Finding the strain along [001] under uniaxial stress that gives RbKCa2F6 (Fm-3m) a target band gap

The band gap of RbKCa2F6 (Fm-3m) should come to 6.390 eV, within 0.006 eV. I search over the strain along [001] under uniaxial stress, with AM05 in VASP. Before computing the values, I relaxed the structures with r2SCAN. I have no settings other than 0, +1, +2 and +3 % to work with.

I start at 0 %. It gives 6.501 eV. I started at one end of the available settings and the value was too high. Every remaining setting lies on one side. With +2 % the value is 6.428 eV. The last two points, joined by a straight line, put the target near +3.0 %. Closest available: +3 %. It gives 6.390 eV. This result is within the tolerance, so no further runs are needed.